# How the biaxial strain in the (010) plane must be set to reach the wanted volume per atom in WMoN2 (Imm2)

The volume per atom of WMoN2 (Imm2) is to be brought to 9.87 Å³, within 0.02 Å³, by choosing the biaxial strain in the (010) plane. Each run is an r2SCAN calculation in VASP. The available settings are -1.6, -0.8, 0, +0.8 and +1.6 %. Runs cannot be performed anywhere else.

At 0 % the result is 10.09 Å³. The current result is too high. Given that stretching a crystal usually gives it more volume, −0.8 % is the sensible next choice, and it yields 9.98 Å³.

A linear estimate from the last two runs puts the target near −1.60 %. We take the closest setting, −1.6 %, and obtain 9.88 Å³. This falls within the tolerance, which ends the search.